Finding the thickness of a film with (010) faces at which TaNb (Cmmm) reaches a wanted mean nearest-neighbour distance

We look for the thickness of a film with (010) faces at which TaNb (Cmmm) has a mean nearest-neighbour distance of 2.794 Å (to within 0.004 Å), using PBEsol in GPAW. Runs can be performed at 4.6, 9.3, 13.9 and 18.6 Å, but not at any intermediate setting.

At 9.3 Å, the first result is 2.751 Å. That is below the target. A second run, at 18.6 Å, gives 2.794 Å and shows the direction. This lies within the tolerance, which completes the search.